We want to know the biaxial strain in the (001) plane for which the strain normal to the plane of IrSn4 (Ccce) comes to 1.13 % within 0.10 %. Calculations with PBEsol, carried out in VASP 6.6.1, will tell us. You are limited to the settings -1.5, -0.75, +0.75 and +1.5 %, and no runs can be made at values in between.

A first run at +0.75 % gives a value of −1.14 %. Since the value is too low and a crystal that is stretched in a plane usually gets thinner across it, there is no need to test settings on the other side. The next run, at −1.5 %, produces 1.12 %. The result is within the accepted tolerance, so we can stop.